Which of 17 crystals that contain aluminium reaches a transverse speed of sound of 4.578 km/s, within 0.100 km/s? To answer this, the transverse speed of sound is computed with PBEsol in VASP for one candidate at a time. For each candidate, the volume per atom is known from previous calculations. The values are as follows.

<table>
<tr><th>candidate</th><th>volume per atom (Å³)</th></tr>
<tr><td>NaAlSe2 (I-42d)</td><td>25.8</td></tr>
<tr><td>Al4RuMo (Cmmm)</td><td>14.4</td></tr>
<tr><td>Al2AsP (Cm)</td><td>21.6</td></tr>
<tr><td>AlTlSe2 (I4/mcm)</td><td>25.3</td></tr>
<tr><td>Y3Al2InN6 (P31m)</td><td>14.8</td></tr>
<tr><td>MnAlFe2 (Heusler)</td><td>11.0</td></tr>
<tr><td>Al3NiIrRu (P3m1)</td><td>12.8</td></tr>
<tr><td>AlInAsP (P3m1)</td><td>24.1</td></tr>
<tr><td>ScAlN2 (Pmmn)</td><td>9.8</td></tr>
<tr><td>Al3CoNiRu (P4mm)</td><td>12.1</td></tr>
<tr><td>Al3Ag (Cmmm)</td><td>16.3</td></tr>
<tr><td>Al5Co (I4/mcm)</td><td>15.2</td></tr>
<tr><td>ZnAlGaSe4 (I-4)</td><td>23.6</td></tr>
<tr><td>Al3In2BN6 (P1)</td><td>10.9</td></tr>
<tr><td>AlFeO3 (R32)</td><td>9.2</td></tr>
<tr><td>LiAl2Rh (Heusler)</td><td>13.4</td></tr>
<tr><td>Al2GaInN4 (P2/m)</td><td>9.7</td></tr>
</table>

The choice is guided by earlier results for crystals that contain aluminium, where the transverse speed of sound is mostly lower when the volume per atom is larger.

The first calculation, for ZnAlGaSe4, yields 2.312 km/s. With the last result too low, Al3NiIrRu is chosen next for its smaller volume per atom of 12.8 Å³. Its calculation gives 3.075 km/s. Since the result lies below the target, a crystal with a smaller volume per atom is taken next: AlFeO3, at 9.2 Å³, which gives 4.697 km/s. The linear estimate from the last two results is a volume per atom of about 9.5 Å³. Among those left, Al2GaInN4 lies closest (9.7 Å³) and gives 4.769 km/s. For Al2GaInN4 the value moved away from the target, which the rule of thumb did not predict. The volume per atom therefore does not decide the outcome alone, and the search continues. Since the result lies above the target, a crystal with a larger volume per atom is taken next: Al3In2BN6, at 10.9 Å³, which gives 4.588 km/s. The result matches the target of 4.578 km/s within the tolerance, so the search stops with this crystal.